Calculations with r2SCAN+SOC in the unnamed code locate the biaxial strain in the (001) plane at which the mean nearest-neighbour distance of Ga2SbAs (P-4m2) comes to 2.5157 Å, accepting a deviation of 0.0030 Å. We compute this quantity only at -2.4, -1.2, 0, +1.2 and +2.4 %.

The search begins at 0 %, which yields 2.5285 Å. So far the value is too high. The known trend that stretching a crystal usually moves its atoms apart points toward -1.2 %, and the run there produces 2.5159 Å. The run at -1.2 % gives 2.5159 Å and meets the target of 2.5157 Å, after two runs in total.